This entry records a search for the biaxial strain in the (001) plane at which Ta2WMo2 (C2/m) has a volume per atom of 16.438 Å³, to within 0.010 Å³. All runs use PBEsol in VASP. Calculations could be carried out only at the following settings: 0, +0.5, +1 and +1.5 %.

A first calculation was made at 0 %. It gave 16.214 Å³. The present result is too low, and because stretching a crystal usually gives it more volume, the appropriate side of the range is clear. The next run, at +0.5 %, returned 16.284 Å³. A straight line through the last two runs reaches the target at about +1.60 %. The nearest available setting, +1.5 %, gave 16.444 Å³. The target is thus met within the tolerance, and the search concludes.